Which of 16 point defects in crystals that contain tin has a maximum gap near the Fermi level of 1.0 eV, to within 0.1 eV? Each candidate is calculated in turn with HSE06 in the unnamed plane-wave code.

Earlier calculations give the following distance to the site's neighbours for the candidates:

```
candidate    crystal structure                      defect  mean distance to neighbours (Å)
Ca2SnO4                   Pbam  Pb-doped, cell of 28 atoms                           2.1842
Si6Ge3Sn                  Imm2  Ga-doped, cell of 30 atoms                           2.4226
SrSnO3                    Imma                     2.78% S                           2.3583
SnO2                      Pbcn  Cd-doped, cell of 24 atoms                           2.1551
ZnCuAgSnSe4                I-4  Hf-doped, cell of 32 atoms                           2.5333
Sn2PbTeSe2                P2_1  Au-doped, cell of 24 atoms                           3.1320
ZnAg2SnS4                I-42m  Br-doped, cell of 32 atoms                           2.8048
CdSiSnO5                  C2/c  In-doped, cell of 32 atoms                           2.0142
ZnSnO3                     R-3                    7.14% Ta                           2.0010
MgAg2SnTe4               I-42m  In-doped, cell of 40 atoms                           2.8439
Cd2SnO4                   Pbam  Ga-doped, cell of 28 atoms                           2.1591
Ca2Sn3O8                  C2/m  Ga-doped, cell of 26 atoms                           1.9933
BeAg2SnSe4                 I-4  Cl-doped, cell of 32 atoms                           1.9973
Ba2SnO4                 I4/mmm  Bi-doped, cell of 35 atoms                           2.1938
Nb2FePtSn2               I-42d   P-doped, cell of 24 atoms                           2.7542
Zn2GeSnAs4                 I-4  In-doped, cell of 40 atoms                           2.6139
```

The choice is guided by earlier results for point defects in crystals that contain tin: in these, the maximum gap near the Fermi level is mostly smaller where the distance to the site's neighbours is larger.

The search starts with ZnSnO3 with 7.14% Ta, which gives 3.3 eV. This is too high, so a crystal with a larger distance to the site's neighbours is tried next: P-doped Nb2FePtSn2, whose distance to the site's neighbours is 2.7542 Å. It gives 1.0 eV. This is the crystal being sought, so the search ends here.